Among 14 crystals of space group P-3m1, we want one whose bulk modulus comes to 59.5 GPa, within 9.0 GPa. Calculations run one candidate at a time with LDA in VASP. The table below lists the volume per atom for each candidate, taken from earlier calculations.

```
candidate  volume per atom (Å³)
Y3MgTl2                  25.108
LiAuSn2                  21.078
Na2PdC2                  17.012
HfTi2CN2                 10.062
Rb2PdC2                  24.499
MgBe2N2                   7.370
MgBe2P2                  13.767
ScInCu2O4                12.747
Sc2VN3                    9.844
Si2SeS3                  18.375
CaBe2As2                 16.795
BaCa2As2                 31.019
Ca3Tl2Cd                 26.056
MgBe2As2                 15.336
```

For crystals of space group P-3m1, earlier calculations suggest that the volume per atom and the bulk modulus tend to move in opposite directions: a larger volume per atom mostly means a lower bulk modulus. That guides which candidate to try.

To start, we calculate Rb2PdC2 and get 40.5 GPa.

That is too low, so a crystal with a smaller volume per atom is next: Si2SeS3, whose volume per atom is 18.375 Å³. It gives 44.5 GPa.

Too low a value calls for a smaller volume per atom. The candidate Na2PdC2, with 17.012 Å³, is calculated next and gives 54.7 GPa.

With that, the crystal we were after is found, after three runs.